### Screening crystals of space group R-3 for a chosen transverse speed of sound

With PBEsol in the unnamed code, the transverse speed of sound of 10 crystals of space group R-3 is calculated in turn to find one within 0.1 km/s of 3.7 km/s. Known values of mean nearest-neighbour distance from earlier calculations:

| candidate | mean nearest-neighbour distance (Å) |
|---|---|
| Ga2O3 | 1.92 |
| GaInF6 | 1.92 |
| La2ZnSiO6 | 1.95 |
| Sr6Li2SbAsO12 | 2.09 |
| TeSeO6 | 1.83 |
| MgMnC2O6 | 1.46 |
| La2ZrPbO6 | 2.19 |
| Y2ZnNiO6 | 1.95 |
| Pd3PtSe8 | 2.54 |
| PdPt3Se8 | 2.53 |

The choice is guided by earlier results for crystals of space group R-3: where the mean nearest-neighbour distance is larger, values of transverse speed of sound are mostly lower. The first candidate is La2ZrPbO6, with a transverse speed of sound of 2.5 km/s. The value is too low, so Ga2O3 is tried next for its smaller mean nearest-neighbour distance of 1.92 Å. It gives 3.8 km/s. Being close enough to 3.7 km/s, this crystal ends the search.